Using PBE in CP2K, I compute the mean nearest-neighbour distance of one candidate after another among 11 crystals of three elements until one is at 2.5805 Å to within 0.0300 Å.

The mean atomic mass is already known for every candidate and is listed below.

| candidate | structure | mean atomic mass (u) |
|---|---|---|
| Hf3SnO8 | P3m1 | 65.2 |
| TlBiS2 | R-3m | 119.4 |
| LiTiO3 | P4mm | 20.6 |
| CaPd2Si2 | Fmmm | 61.8 |
| Al5Cu4Ir3 | Cmm2 | 80.5 |
| CoIr2Si6 | I4/mmm | 68.0 |
| Cr2GaC | P6_3/mmc | 46.4 |
| TiAl4Co | R-3m | 35.8 |
| Zr2HfO6 | C2 | 50.8 |
| BaTiS3 | cubic perovskite | 56.3 |
| GaIn2As3 | P3m1 | 87.4 |

Previous results for crystals of three elements link a higher mean atomic mass with a larger mean nearest-neighbour distance in most cases, and I choose the next candidate with that in mind.

Starting with TlBiS2, I get a mean nearest-neighbour distance of 2.9682 Å. Too high. I moved to GaIn2As3, whose mean atomic mass is lower (87.4 u), and got 2.5888 Å. Good enough: this crystal meets the target, and it took two runs.